The aim is to find the pressure that brings the lattice parameter c of GaIn3Se3S (P3m1) to 16.00 Å, within 0.03 Å. This is done by a sequence of calculations with LDA in CP2K. The settings open to calculation are restricted to 0, 1, 2 and 4 GPa.

The first run, at 0 GPa, gives 16.28 Å. Because the current result is too high and pressure usually shortens the lattice parameters, the search proceeds to 2 GPa. The value found there is 15.83 Å. From a straight line through the two most recent results, the target is expected at about 1.2 GPa. At 1 GPa, the closest setting available, 16.01 Å is obtained. With this result the target of 16.00 Å is reached within the tolerance, and the search is ended.

A summary of every run described so far is provided below, with the runs listed in the order in which they were made.

```json
[
  {"pressure (GPa)": 0, "c (Å)": 16.28},
  {"pressure (GPa)": 2, "c (Å)": 15.83},
  {"pressure (GPa)": 1, "c (Å)": 16.01}
]
```